We look for a mean nearest-neighbour distance of 1.5558 Å, within 0.0300 Å, among 12 crystals of space group Cc. Each candidate is calculated in turn with MACE-MPA-0+D3(BJ) in MACE.

For every candidate the mean atomic mass is known in advance. It is given in the table below.

| candidate | mean atomic mass (u) |
|---|---|
| MgZnSiGeO6 | 29 |
| Na4SnO3 | 32 |
| Al2S3 | 30 |
| Ga2S3 | 47 |
| InP3O9 | 27 |
| Cu2GeSe3 | 73 |
| In2S3 | 65 |
| GaAl3As4 | 56 |
| InAgTeS | 96 |
| Cu2GeS3 | 49 |
| In3SbP2 | 88 |
| B3SbP2 | 36 |

To choose among the candidates, we use what earlier results show for crystals of space group Cc: a higher mean atomic mass mostly comes with a larger mean nearest-neighbour distance. Candidate 1 is Na4SnO3. The calculation gives 2.1745 Å. Above the target. Next is InP3O9, with a mean atomic mass of 27 u, which is lower. The calculation gives 1.5691 Å. So this crystal meets the target 1.5558 Å, and no further candidates need to be checked.